**Films with (100) faces screened for a given ionisation energy**

Among 15 films with (100) faces, we looked for a crystal with an ionisation energy of 5.79 eV, within 0.10 eV. Each candidate was calculated separately with PBEsol in VASP 6.6.1.

The band gap of each candidate was already known from earlier calculations and is listed below.

\begin{tabular}{lrrr}
\hline
candidate & crystal structure & film & band gap (eV) \\
\hline
HfO2(100) & – & 8 Å, O at the surface & 4.029 \\
SiGeO4(100) & Cmmm & 6.1 Å & 3.193 \\
BaLa2Cl8(100) & C2/m & 8.4 Å & 4.060 \\
Sc2O3(100) & C2/m & 16.9 Å & 3.744 \\
ZnCd4Se2S3(100) & Imm2 & 6.2 Å & 1.747 \\
Cs3H3Cl2F4(100) & – & 9 Å, Cl at the surface & 4.900 \\
BaSrZrTiO6(100) & I-4 & 5.7 Å & 3.596 \\
ZrHfSe4(100) & I-4m2 & 5.3 Å & 0.776 \\
CoSbS(100) & Pmn2\_1 & 3.6 Å & 0.224 \\
In3SbAs2(100) & I-4m2 & 8.9 Å & 0.659 \\
BaSrHfTiO6(100) & I-4 & 5.7 Å & 3.589 \\
BiPO4(100) & Cmcm & 10.5 Å & 3.176 \\
SiGeSn(100) & Imm2 & 8.3 Å, H-capped & 0.687 \\
K2MgCl4(100) & I4/mmm & 9.8 Å & 4.530 \\
BaScIO2(100) & Cmcm & 12.1 Å & 1.662 \\
\hline
\end{tabular}

For films with (100) faces, earlier results had shown that the band gap and the ionisation energy mostly rose together, with a larger band gap giving a higher ionisation energy. We relied on this when choosing.

The first candidate was BiPO4(100), whose ionisation energy came out at 7.42 eV. That was too high, so a crystal with a smaller band gap came next: ZrHfSe4(100), whose band gap was 0.776 eV. It gave 5.84 eV. This crystal met the requirement, and no further candidates were checked.